The biaxial strain in the (001) plane that gives Co3S4 (Fd-3m) a chosen volume per atom

Calculations with PBEsol, run in the unnamed code, were used to find the biaxial strain in the (001) plane that brings the volume per atom of Co3S4 (Fd-3m) to 13.94 Å³, allowing a deviation of 0.01 Å³. Calculations for this entry are available only at 0, +0.75, +1.5 and +2.25 %.

The search begins at 0 %, where the result is 13.67 Å³. The value so far is too low, and since stretching a crystal usually gives it more volume, the next setting to try is +0.75 %, which gives 13.77 Å³.

Taking a straight line through the previous two runs, the target falls at about +2.03 %, and the closest setting that can be used, +2.25 %, produces 13.94 Å³. The value is close enough to the target of 13.94 Å³, which ends the search after three runs.